We want to find the strain along [110] under uniaxial stress that brings the minimum direct gap of SnO2 (I4_1/amd) to 3.53 eV, give or take 0.01 eV, using G0W0@PBE in VASP 6.6.1. Before these calculations, all structures had been relaxed with PBEsol. Runs can be done at -3, -2, -1 and 0 %, but not at any setting in between or beyond.

At -2 %, the first result is 3.45 eV. That is too low, and one run does not show which way to go, so a second run is made at -1 %. It gives 3.49 eV. Drawing a straight line through the last two points puts the target near 0.0 %, so we run at 0 %, the closest setting available, and get 3.53 eV. This lies within the tolerance, and we stop here after three runs.